**Selection of films that contain gallium by ionisation energy**

For 12 films that contain gallium, the ionisation energy is calculated successively with r2SCAN in VASP until one is found with a value of 5.057 eV, within 0.040 eV. The band gaps of the candidates are known from previous calculations and are given below.

```
candidate          crystal structure    film  band gap (eV)
GaIn2Sb3(010)                   Imm2  20.3 Å          0.455
Ga5As2P3(100)                     C2  17.5 Å          1.320
Al3GaP2N2(11-20)                P3m1   8.7 Å          1.368
AlGa2SbAs2(100)                I-4m2   8.2 Å          1.019
GaSb(10-10)                 wurtzite   7.5 Å          0.746
Al2GaSb3(010)                   Imm2  13.1 Å          0.817
Sr2GaSbO6(100)                  I4/m   5.5 Å          2.468
AlGa2InP4(010)                    Cm   5.9 Å          1.454
Ga2GeS(110)                    I-42d  15.8 Å          1.215
Ga2O3(001)                      C2/m   5.6 Å          2.012
AlGa4As5(100)                   Imm2   8.1 Å          1.360
GaIn2Sb2As(11-20)               P3m1   6.6 Å          0.475
```

Earlier results for films that contain gallium show that those with a larger band gap mostly have a higher ionisation energy, and this tendency guides the choice of candidates.

1. The search begins with Ga2O3(001), for which the calculation gives 7.063 eV.
2. As the result is too high, GaIn2Sb3(010) is chosen next, its band gap of 0.455 eV being smaller. It produces 4.616 eV.
3. The last two results, taken along a straight line, suggest a band gap near 0.736 eV. Among those not yet calculated, GaSb(10-10) comes closest at 0.746 eV. Its result is 4.750 eV.
4. According to a straight line through the two most recent results, the target corresponds to a band gap of about 1.413 eV. The candidate closest to this value is AlGa2InP4(010), with 1.454 eV, and it produces 5.854 eV.
5. A linear estimate from the last two results puts the target near a band gap of 0.943 eV. Of the candidates still available, AlGa2SbAs2(100), at 1.019 eV, is closest, and its calculation yields 4.989 eV.
6. A linear estimate based on the last two calculations gives a band gap of approximately 1.053 eV. The search continues with Ga2GeS(110), whose band gap of 1.215 eV is the nearest available, and obtains 5.137 eV.

The search ended without a match. The results obtained and the rule that guided the search indicate that the sought crystal would have a band gap between 1.019 eV and 1.215 eV, yet none of the remaining candidates falls within that range. The closest result was that of AlGa2SbAs2(100), at 4.989 eV.